Using PET-OMat-S in UPET, I looked for the biaxial strain in the (10-10) plane at which the density of Co3NiSi8 (R-3m) equals 5.00 g/cm³ to within 0.01 g/cm³. Only the following settings could be computed: -2, -1, 0, +1 and +2 %.

The first calculation, at 0 %, comes out at 4.95 g/cm³.

So far the value was too low. It is well established that stretching a crystal usually lowers its density, so the next setting to try was -2 %, and it gave 5.04 g/cm³.

The linear estimate from the last two runs is about -1.1 %. The nearest setting I can use is -1 %, which gives 5.00 g/cm³.

That result lies within the tolerance, so three runs were all it took.